I want to find which of 12 films with (11-20) faces that contain sulfur has an electron affinity of 4.4 eV, within 0.1 eV. I calculate the electron affinity for one candidate at a time with PBEsol in GPAW. The crystal structures had been relaxed with r2SCAN before these calculations. Listing the band gap of each candidate, taken from calculations done before:

```
candidate         crystal structure   film  band gap (eV)
Hg2SeS(11-20)                  P3m1  4.2 Å            1.5
HgPbS2(11-20)                   R3m  6.1 Å            1.3
Ca3SeS2(11-20)                P-6m2  6.0 Å            1.8
ZnHgSeS(11-20)                  R3m  6.0 Å            1.4
HgGeS(11-20)                   P3m1  8.9 Å            0.6
Zn2BeS3(11-20)                 P3m1  3.7 Å            3.6
Hg2TeS(11-20)                   R3m  4.4 Å            1.4
Zn2BeSe2S(11-20)               P3m1  9.5 Å            2.4
GeSnSeS(11-20)                  R3m  6.0 Å            0.9
KBiS2(11-20)                   R-3m  8.3 Å            2.0
Pb2TeS(11-20)                  R-3m  8.9 Å            1.1
Mg4Se3S(11-20)                P-6m2  6.7 Å            2.3
```

Earlier results for films with (11-20) faces that contain sulfur show that those with a larger band gap mostly have a smaller electron affinity. I use this to choose the next candidate.

1. The first candidate is Zn2BeSe2S(11-20), and its electron affinity comes out as 3.4 eV.
2. The result is below the target, so I picked Pb2TeS(11-20), with a smaller band gap of 1.1 eV. Result: 3.6 eV.
3. To bring the value up I chose HgGeS(11-20), whose band gap of 0.6 eV is smaller. Its result is 4.4 eV.

HgGeS(11-20) comes out at 4.4 eV, which meets the target of 4.4 eV.